I want the pressure that brings the lattice parameter c of AlB2As3 (P-3m1) to 19.686 Å, within 0.010 Å, and I find it through PBE+D3(BJ) calculations in GPAW 26.7.0. Only the following settings can be used for a run: 0, 0.5, 1 and 1.5 GPa.

My first run is at 0 GPa and gives 19.764 Å. The value so far is too high. Since pressure usually shortens the lattice parameters, I moved to 0.5 GPa, which gave 19.679 Å. This result is close enough to the target of 19.686 Å, and I end the search after two runs.